# Screening of crystals that contain indium by volume per atom

A crystal with a volume per atom of 30.57 Å³, to within 0.70 Å³, is to be found among 11 crystals that contain indium. Each candidate is calculated in turn with r2SCAN in VASP 6.6.1. The candidates are listed below together with their known mean atomic mass.

```
candidate    structure  mean atomic mass (u)
Gd3InN           Pm-3m                   120
Ga4InSb5         I-4m2                   100
In4SbAs2P         P3m1                    95
MgZnIn4O8        F-43m                    48
AlGa2In3Sb6       P31m                   103
InSn              P3m1                   117
Al3Ga2InSb6         P1                    89
GaIn5As5P           Cm                    87
Sc5InN6           C2/m                    35
AlInFe2Co4      P4/nmm                    61
ZnInSiN3            Cc                    42
```

For crystals that contain indium, earlier results indicate that the mean atomic mass and the volume per atom mostly rise together. Candidates were therefore chosen on this basis. AlGa2In3Sb6 is calculated first. A volume per atom of 32.09 Å³ is obtained. The last value lies above the target. Moving to a lower mean atomic mass, Ga4InSb5 (100 u) is calculated, and 30.13 Å³ is obtained. The target 30.57 Å³ is thereby met, so this crystal was taken as the one looked for.